**Finding the biaxial strain in the (010) plane that gives PtMo (Pmma) a chosen maximum zone-centre phonon frequency without LO shift**

The task is to find the biaxial strain in the (010) plane at which PtMo (Pmma) has a maximum zone-centre phonon frequency without LO shift of 201.8 cm⁻¹, to within 0.6 cm⁻¹. The calculations use SevenNet-l3i5 in SevenNet. Only the following settings are available for runs: -2.4, -1.6, -0.8 and 0 %.

A first calculation at 0 % yields 191.8 cm⁻¹. An initial calculation at the limit of the range gave a value below the target. Only settings in one direction are therefore left, and -0.8 % follows with 196.4 cm⁻¹. A straight line through the last two runs reaches the target at about -1.74 %. The nearest available setting is -1.6 %, which gives 200.4 cm⁻¹. The last step went the right way but not far enough, so we go further, to -2.4 %. This gives 203.5 cm⁻¹. No setting meets the target of 201.8 cm⁻¹. Its value lies between the results for the neighbouring settings -2.4 % and -1.6 %, but both miss the tolerance. The nearer one is -1.6 %, which gives 200.4 cm⁻¹. Interpolating linearly between them, the target would be reached at about -1.96 %.

The following table gathers each run mentioned above, arranged in the order in which it was made.

```
strain (%)  max. phonon at Γ, no LO shift (cm⁻¹)
0                                          191.8
-0.8                                       196.4
-1.6                                       200.4
-2.4                                       203.5
```